The task is to find the strain along [010] under uniaxial stress that gives LiSiNO (Pca2_1) a band gap of 5.445 eV, to within 0.008 eV. The runs use PBE+D3 in Quantum ESPRESSO 7.5. Before these calculations, the crystal structures had been relaxed with PBE. Calculations are available only at the following settings: -3.6, -2.4, -1.2 and 0 %.

The search begins at 0 %, with a result of 5.325 eV. Starting at an extreme setting gave a value below the target. The remaining candidates therefore all lie on one side, and −2.4 % is tried next. The result is 5.423 eV. Continuing in the same direction, the run at −3.6 % yields 5.463 eV. Neither −3.6 % nor −2.4 % gives a result within the tolerance, although the target of 5.445 eV falls between them and no setting lies in between. Of the two, −3.6 % comes closer, with 5.463 eV. A straight line through both results meets the target at roughly −3.1 %.